The task is to pick out, from 12 crystals that contain magnesium, a crystal whose maximum zone-centre phonon frequency without LO shift is 319.9 cm⁻¹ within 20.0 cm⁻¹. Candidates are run one after another with LDA in SIESTA. Previously calculated volume per atom per candidate:

```
candidate     structure  volume per atom (Å³)
MgSe2            I4/mmm                20.607
MgZnSi2O6            R3                 8.709
Mg2PI              P3m1                28.989
MgZnSn2O6            R3                11.197
Ca2MgPN          P4/mmm                17.871
Mg3Te2Se           Imm2                30.538
Mg2Pd      antifluorite                19.756
MgZnO2              R3m                11.538
MgHgS2           P6_3mc                23.771
MgMnTe2            P3m1                31.178
Mg2SbBr             R3m                31.350
MgSe          rock salt                19.998
```

In earlier results for crystals that contain magnesium, a lower maximum zone-centre phonon frequency without LO shift was mostly found together with a larger volume per atom. This steers the choice.

1. Began with Ca2MgPN and got 613.8 cm⁻¹.
2. Going to a larger volume per atom because the value is too high: Mg3Te2Se, volume per atom 30.538 Å³, result 288.5 cm⁻¹.
3. Linear estimate from the last two results: target near a volume per atom of 29.315 Å³. Closest remaining candidate is Mg2PI (28.989 Å³). Result: 407.6 cm⁻¹.

Stopping the search here. Judging by the results and the rule behind the search, the wanted volume per atom should lie between 28.989 Å³ and 30.538 Å³, and there is no untried candidate in that range. Closest so far is Mg3Te2Se at 288.5 cm⁻¹, against a target of 319.9 cm⁻¹.